We want the minimum direct gap of K2TeOF4 (Cmcm) to come to 4.611 eV, within 0.010 eV, and ask which pressure achieves this. The answer comes from PBEsol calculations in VASP. Only the settings 0, 1.5, 3 and 4.5 GPa are open to calculation, and no values in between can be tried.

We begin at 0 GPa and obtain 4.898 eV. An extreme setting was used first, and it produced a value above what we want. The search can only go one way from there. The next run, with 1.5 GPa, gives 4.788 eV. The last two points, joined by a straight line, reach the target at about 3.9 GPa. At 4.5 GPa, the nearest setting, the result is 4.614 eV. This result lies within the tolerance, which completes the search.